This section determines the biaxial strain in the (001) plane that brings the mean nearest-neighbour distance of MnFeNiPt (Pmm2) to 2.591 Å, to within 0.001 Å, using PBE as implemented in VASP. Calculations are available only at the settings -1.5, -1, -0.5 and 0 %.

The initial run is made at 0 % and gives 2.600 Å. At this stage the value was too high. It is known that stretching a crystal usually moves its atoms apart. The search therefore turned to −0.5 %, and the result was 2.596 Å. From the last two runs, a linear estimate puts the target at roughly −1.12 %. At −1 %, the nearest setting available, the result is 2.591 Å. This meets the target of 2.591 Å within the tolerance, and the search concludes after three runs.